The question is at which strain along [11-20] under uniaxial stress the volume per atom of BiSbSe3 (R3m) reaches 27.15 Å³, within 0.01 Å³. Calculations with PBE+D3(BJ) in VASP answer it. Each run must use one of the settings -1.5, -1, -0.5 and 0 %.

A first calculation at -1.5 % yields 27.05 Å³. It is known that stretching a crystal usually gives it more volume. The value reached so far is too low. The next run therefore uses -1 %. Its result is 27.10 Å³. A straight line through the two latest points reaches the target at roughly -0.50 %. The setting -0.5 % comes closest. The run there gives 27.15 Å³. This is close enough to the target. No further runs are needed.